We determine the biaxial strain in the (010) plane at which the volume per atom of TiSiGe (P2/c) reaches 14.217 Å³ within 0.050 Å³, using PBEsol calculations in Quantum ESPRESSO. Calculations are available only at the following settings: -4.5, -3, -1.5 and 0 %.

The first setting, -4.5 %, yields 13.537 Å³. The current value is too low. Since stretching a crystal usually gives it more volume, the next run uses -3 % and gives 13.887 Å³.

The linear estimate is -1.6 %. The nearest setting, -1.5 %, is calculated next and gives 14.249 Å³. This lies within the tolerance, and the search ends.